## Finding a target band gap among crystals that contain barium

This search goes through 8 crystals that contain barium, calculating the band gap of each in turn with PBEsol in GPAW 26.7.0, until one reaches 0.52 eV within 0.08 eV. All crystal structures had been relaxed with r2SCAN before these calculations.

Listed below: the known mean atomic mass of all candidates.

| candidate | structure | mean atomic mass (u) |
|---|---|---|
| Ba4PdO6 | R-3c | 68.34 |
| BaMgSe2O7 | Ama2 | 39.23 |
| Ba2CuTe3 | P-6 | 120.17 |
| BaZrSe3 | Pnma | 93.09 |
| Ba3ZrTi2O9 | Cmmm | 49.53 |
| Ba2NbBiO6 | I4/m | 67.25 |
| BaPt5 | P6/mmm | 185.46 |
| BaSi2 | P6/mmm | 64.50 |

For crystals that contain barium, a higher mean atomic mass has mostly gone with a smaller band gap in earlier results. The choice is guided by that.

1. Starting with BaZrSe3 gives 0.26 eV.
2. Since the result falls short of the target, Ba2NbBiO6 follows, with a lower mean atomic mass of 67.25 u, and yields 2.07 eV.
3. Too high. Turning to a higher mean atomic mass, the next candidate is Ba4PdO6 (68.34 u), which gives 1.27 eV.

Search closed without a match. Based on the results so far and the rule guiding the search, the wanted crystal should have a mean atomic mass between 68.34 u and 93.09 u, but no untried candidate falls in that range. The closest result was that of BaZrSe3, at 0.26 eV.